Which of the crystals that contain silicon has the density I want?

My aim was a crystal with a density of 4.05 g/cm³, within 0.20 g/cm³, chosen from 11 crystals that contain silicon. I calculated each candidate's density in turn with optB88-vdW in CP2K 2026.2. The mean atomic mass is already known for all candidates, as listed here:

| candidate | structure | mean atomic mass (u) |
|---|---|---|
| Ta3Nb2Si3C2 | Imm2 | 83.69 |
| Si3Ge2C5 | R3m | 28.96 |
| TiPtSiGe | P2_1 | 85.92 |
| Zr3HfSi2Ge2 | Pm | 81.70 |
| ZrTiSi2 | Pmmm | 48.82 |
| Si3C | P2/m | 24.07 |
| PdSiS3 | C2/m | 46.14 |
| Si3Ge5Sn3C | P3m1 | 67.96 |
| ZrHfSi2O8 | Pmmm | 37.82 |
| Si4Ge2SnC3 | Cm | 41.23 |
| SiO2 | rutile | 20.03 |

For crystals that contain silicon, earlier results show a clear tendency: a higher mean atomic mass mostly comes with a higher density. I let this guide the choice.

I began with ZrHfSi2O8 and got 5.93 g/cm³.

The value is too high, so the next candidate has a lower mean atomic mass: SiO2, at 20.03 u, giving 4.19 g/cm³.

This is the crystal I was looking for, and the search ends after two runs.